Question: at which share of Sb replaced by As does the density of BSb (zinc blende) reach 6.3 g/cm³, within 0.1 g/cm³? Calculations with LDA in CP2K 2026.2 answer it. Calculations can be done at 0, 25, 50, 75 and 100 % and at no other settings.

The first run, at 75 %, gives 5.7 g/cm³. The result is too low. To find the direction, a second run is made at 100 %, which gives 5.4 g/cm³. Drawing a straight line through the last two results puts the target near 25 %. The closest available setting is 25 %, which gives 6.1 g/cm³. A straight line through the last two runs reaches the target at about 4 %. The nearest available setting, 0 %, gives 6.3 g/cm³. The target, 6.3 g/cm³, is reached within tolerance, so the search ends here after four runs.